Which share of Si replaced by Ge gives Li2Si2O5 (Ccc2) a volume per atom of 12.685 Å³, within 0.070 Å³? We find out by calculation with SevenNet-0+D3(BJ) in SevenNet. Runs are available only at 0, 25, 50, 75 and 100 %.

First run: at 0 %, the result is 11.348 Å³.

The search starts at the edge of the range of settings. That first value is already too low. So every remaining candidate lies on one side. Next comes 25 %. The result is 11.670 Å³.

Right direction, not yet far enough. The run at 50 % yields 12.008 Å³.

The value moved toward the target but did not reach it. We continue to 75 %, which gives 12.341 Å³.

The last step went the right way but not far enough. So the next run is at 100 %, further on. It gives 12.693 Å³.

This meets the target within the tolerance. The search took five runs.

To hit exactly 12.685 Å³, interpolation suggests a setting of about 99.4 %.